This entry searches for the biaxial strain in the (0001) plane at which the strain normal to the plane of Ta2NbN3 (P-6) is 0.8 %, allowing 0.1 %. r2SCAN calculations in VASP supply the values. Runs are possible only at the following settings: -1.5, -0.75, +0.75 and +1.5 %.

The first run, at +1.5 %, gives −0.7 %. The value so far is too low. Since a crystal that is stretched in a plane usually gets thinner across it, the next run moves to +0.75 %, which gives −0.4 %.

Linearly, the last two runs point to about −2.25 %. The run at −1.5 %, as close as the settings allow, gives 0.8 %. The result is within the tolerance, so no further runs are needed. The search took three runs in total.

The runs described so far are listed below in the order in which they were done.

```
strain (%)  normal strain (%)
1.5                      −0.7
0.75                     −0.4
−1.5                      0.8
```